Which of the 14 crystals of three elements has a maximum zone-centre phonon frequency without LO shift of 874 cm⁻¹, within 20 cm⁻¹? We calculate the maximum zone-centre phonon frequency without LO shift of one candidate after another with PET-OMAD-S+D3(BJ) in UPET.

From earlier calculations, the bulk modulus of each candidate is already known, and the values are listed below.

| candidate | structure | bulk modulus (GPa) |
|---|---|---|
| Al2AsP | P3m1 | 82.93 |
| Sc5AlN6 | P-6m2 | 175.74 |
| GaAlSb2 | P-4m2 | 54.72 |
| GaAlP2 | R3m | 85.78 |
| Al5AsP4 | I-4 | 84.11 |
| Al2SbAs | P3m1 | 62.19 |
| MgZnSe2 | P6_3mc | 56.94 |
| W4Te3Se5 | Cm | 69.90 |
| NaCdP | P6_3mc | 33.22 |
| Al5As2P3 | R3m | 80.99 |
| Hf5GeN8 | Pm | 145.09 |
| Mo4Te5S3 | Pm | 67.30 |
| Si5SnC6 | P31m | 205.08 |
| Zn5TeS4 | R3m | 72.45 |

Since earlier results for crystals of three elements show that a higher bulk modulus mostly comes with a higher maximum zone-centre phonon frequency without LO shift, we choose the next candidate with this in mind.

W4Te3Se5 is calculated first, and its maximum zone-centre phonon frequency without LO shift is 300 cm⁻¹. That is too low, so the next candidate should have a higher bulk modulus: Si5SnC6, with 205.08 GPa, which gives 878 cm⁻¹. We have therefore found the crystal in question and can stop here.